The goal is to find, among 11 films with (001) faces that contain sulfur, one with a work function of 5.05 eV to within 0.10 eV. We compute the work function candidate by candidate, using PBEsol in VASP. We can write down the mean nearest-neighbour distance for each candidate, since earlier calculations already give it:

| candidate | crystal structure | film | mean nearest-neighbour distance (Å) |
|---|---|---|---|
| GaMo4S8(001) | F-43m | 14.5 Å | 2.308 |
| PtS2(001) | Pnnm | 5.5 Å | 2.171 |
| Zr4SN4O(001) | – | 8 Å, S at the surface | 2.117 |
| Pb3SeS2(001) | Immm | 19.0 Å | 2.861 |
| EuS(001) | rock salt | 8.6 Å | 2.823 |
| PdSeS(001) | P2_1/c | 8.7 Å | 2.267 |
| VS(001) | Pnma | 5.7 Å | 2.291 |
| Mn3Cd2S5(001) | – | 12 Å, Cd at the surface | 2.458 |
| Hf3S4(001) | C2/m | 5.6 Å | 2.532 |
| LuS(001) | rock salt | 21.2 Å | 2.612 |
| Ni3S2O(001) | – | 14 Å, O at the surface | 2.089 |

We can lean on earlier results here. For films with (001) faces that contain sulfur, a larger mean nearest-neighbour distance mostly comes with a smaller work function.

1. Our first calculation is for Ni3S2O(001), which comes to 5.50 eV.
2. That is too high, so a crystal with a larger mean nearest-neighbour distance comes next: PtS2(001), with a mean nearest-neighbour distance of 2.171 Å. It gives 5.08 eV.

Here we have it: this crystal is the one we wanted.